### Biaxial strain in the (001) plane needed for a target in-plane stress of Cu3Ag2AuSn2 (Pm)

Task: set the biaxial strain in the (001) plane so that the in-plane stress of Cu3Ag2AuSn2 (Pm) is 0.797 GPa, within 0.100 GPa. Method: LDA. Program: VASP. The choice of setting is limited to -1, -0.5, +0.5 and +1 %.

Run 1 is at -0.5 %. It gives -0.685 GPa.
The value so far is too low. Since more stretching needs more tensile stress, the next setting is +0.5 %. It gives 0.758 GPa.
This lies within the tolerance. The search is complete after two runs.